Finding which of the 11 films with (010) faces that contain oxygen has an electron affinity of 7.0 eV, within 0.1 eV, meant calculating the candidates one after the other, which I did with LDA in VASP 6.6.1. The geometries come from an earlier relaxation with PBE, not from these calculations.

Earlier calculations give the band gap for every candidate, and I have collected these in the following table.

| candidate | crystal structure | film | band gap (eV) |
|---|---|---|---|
| SiO2(010) | Cc | 8.8 Å | 1.573 |
| MgSn2O3(010) | P2_1/m | 4.0 Å | 2.347 |
| ZrHfO4(010) | P2_1/m | 7.2 Å | 3.479 |
| GeSnO4(010) | Cmmm | 13.3 Å | 0.786 |
| Ge2N2O(010) | Cmc2_1 | 11.7 Å | 1.680 |
| ZrO2(010) | P2_1/c | 10.5 Å | 2.120 |
| SiGeO4(010) | Cmmm | 6.2 Å | 2.228 |
| HfTiO4(010) | P2_1/c | 9.5 Å | 2.826 |
| NbVO5(010) | Cm | 9.3 Å | 1.628 |
| TiO2(010) | Pnma | 5.7 Å | 3.280 |
| LaBO3(010) | P2_1/m | 10.3 Å | 3.669 |

In earlier results for films with (010) faces that contain oxygen, the ones with a larger band gap mostly have a smaller electron affinity, so I picked candidates with that in mind.

My first choice was LaBO3(010), and its electron affinity turned out to be 3.0 eV.

Being too low, the result pointed to a crystal with a smaller band gap. That was SiO2(010), at 1.573 eV, with a result of 5.4 eV.

That is too low, so next I took a crystal with a smaller band gap: GeSnO4(010), whose band gap is 0.786 eV. It gave 7.0 eV.

That matches 7.0 eV, so this crystal is the one the search was after.